We sought the biaxial strain in the (100) plane at which the band gap of SiO2 (rutile) reached 6.5 eV to within 0.1 eV, using r2SCAN calculations in Quantum ESPRESSO 7.5. Before these calculations, the crystal structures were relaxed with PBEsol. Only the settings -1.6, -0.8, 0, +0.8 and +1.6 % were accessible to the calculations.

The first run, at 0 %, gave 6.1 eV. The result fell short of the target. To find the direction, a second run followed at -0.8 %, which gave 6.2 eV. The previous step fell short, so -1.6 %, further along, came next. It gave 6.5 eV. This met the target of 6.5 eV within the tolerance after three runs in total.

The runs described above are summarised below in chronological order.

\begin{tabular}{lr}
\hline
strain (\%) & band gap (eV) \\
\hline
0 & 6.1 \\
-0.8 & 6.2 \\
-1.6 & 6.5 \\
\hline
\end{tabular}